### Minimum direct gap of ZrTi3O8 (C2/m) as a function of pressure

At what pressure does the minimum direct gap of ZrTi3O8 (C2/m) reach 1.971 eV, within 0.006 eV? Calculations with LDA in GPAW 26.7.0 are used to answer this. The available settings are limited to 0, 3, 6 and 12 GPa.

At 6 GPa, the first run yields 2.032 eV.

The result is too high. With only one point the direction is unknown, so the next run is at 12 GPa, giving 2.331 eV.

The last step went in the wrong direction, so the next run is at 3 GPa, on the other side. It gives 1.988 eV.

The last step went in the right direction but not far enough, so the next run is at 0 GPa. It gives 1.959 eV.

Between the adjacent settings 0 GPa and 3 GPa the result crosses 1.971 eV, but neither run is within the tolerance. Of the two, 0 GPa comes closest with 1.959 eV. Interpolating linearly, the target would be reached near 1.2 GPa.

All runs from this section are summarized below in chronological order.

```
pressure (GPa)  minimum direct gap (eV)
6                                 2.032
12                                2.331
3                                 1.988
0                                 1.959
```